# Pressure required for a given lattice parameter a of CaO (rock salt)

At which pressure does the lattice parameter a of CaO (rock salt) equal 4.68 Å, within 0.01 Å? Rigid-ion Morse calculations in LAMMPS 22 Jul 2025 are used to answer this. Runs are available at 0, 3, 6 and 9 GPa and at no intermediate or further settings.

Starting at 6 GPa, the calculated value is 4.70 Å. Because pressure usually shortens the lattice parameters, a value that is too high indicates which side to search. The next setting was 9 GPa, and the result was 4.68 Å. The result is within the tolerance, which ends the search. In total, two runs were needed.